Here we're looking for the strain along [010] under uniaxial stress that gives La2Fe3Ru3Si4 (P2/m) a mean nearest-neighbour distance of 2.474 Å, within 0.001 Å. The calculations are done with PBEsol in VASP. We can only run it at -1.5, -1, -0.5 and 0 %, so those are the settings to pick from.

We start at 0 % and get 2.480 Å.

So far the result is too high. The physics helps here: stretching a crystal usually moves its atoms apart. Following that, we pick -1 %, which comes out at 2.474 Å. This result meets the target within the tolerance, and with two runs made, we're finished.